### Strain along [11-20] under uniaxial stress and the density of HfTi2Nb2N5 (R-3m)

Calculations with PET-MAD-S 1.6 in UPET show at which strain along [11-20] under uniaxial stress the density of HfTi2Nb2N5 (R-3m) comes to 8.35 g/cm³, within 0.01 g/cm³. We can compute results at -2.4, -1.2, 0, +1.2 and +2.4 %, and at no other setting.

The first run, at 0 %, gives 8.39 g/cm³. The current result is too high. Because stretching a crystal usually lowers its density, the search turned to +1.2 %, which gave 8.35 g/cm³. This matches the target within the tolerance, so the search ends after two runs.